Search over share of Ge replaced by C for Si3Ge (R3m). Target lattice parameter c: 37.343 Å within 0.200 Å. Each run is a PET-OMAD-S calculation in UPET 0.3.1. The choice is limited to 0, 25, 50, 75 and 100 %. Runs at other settings are not possible.

Starting point: 0 %. Result: 37.984 Å. Run one was at an extreme setting. The value was above the target. Only one direction is left to search. 50 % was tried next. Result: 35.946 Å. By a straight line through the last two results, the target lies near 16 %. 25 % is the closest setting available. It yields 36.994 Å. No setting reaches the target of 37.343 Å. The neighbouring settings 0 % and 25 % give results on either side of it. Neither result is within the tolerance. The closer one is 25 %, with 36.994 Å. A straight line between the two results reaches the target at about 16 %.

Each run from the steps above is listed here. The order is the order of the runs.

```
share replaced (%)   c (Å)
0                   37.984
50                  35.946
25                  36.994
```